Among 13 crystals that contain silicon I want to find one with a band gap of 1.1 eV, within 0.2 eV. The band gap is computed with HSE06@PBE in GPAW 26.7.0 for one candidate after another. The crystal structures had been relaxed beforehand with a different method, r2SCAN.

The table below lists the mean atomic mass of each candidate, which is already known.

| candidate | structure | mean atomic mass (u) |
|---|---|---|
| SiO2 | Cmcm | 20 |
| Si7PbC8 | Pm | 31 |
| Si3SnC4 | P-43m | 31 |
| Si3Ge3N8 | C2 | 30 |
| ZrSi3O8 | Cmmm | 25 |
| SiGe2 | Imm2 | 58 |
| Si9Ge | Cm | 33 |
| K3SiF7 | P4/mbm | 25 |
| Sr2CdSi2O7 | P-42_1m | 38 |
| Si6GeSnO16 | C2 | 26 |
| MgSiO3 | Cm | 20 |
| SiGe2SnO8 | Pmmn | 35 |
| Si3SnO8 | P-4m2 | 28 |

Earlier results tell me that, for crystals that contain silicon, the band gap mostly goes down when the mean atomic mass goes up. This guides which candidate I try next.

I start with MgSiO3, whose band gap comes out at 3.4 eV.

The result is too high. The next candidate should have a higher mean atomic mass, so I take Si3Ge3N8, with 30 u, and obtain 4.5 eV.

This goes against the rule of thumb: Si3Ge3N8 takes me further from the target. So the mean atomic mass is not the whole story, and I keep going. Since the value lies above the target, I choose a crystal with a higher mean atomic mass. This is Sr2CdSi2O7 (38 u), which gives 5.1 eV.

The result for Sr2CdSi2O7 moved away from the target, against the rule of thumb, so the mean atomic mass is not all that matters. I carry on with the search. Since the value lies above the target, I choose a crystal with a higher mean atomic mass. This is SiGe2 (58 u), which gives 1.0 eV.

This is close enough to the target of 1.1 eV, so I stop here with this crystal after four runs.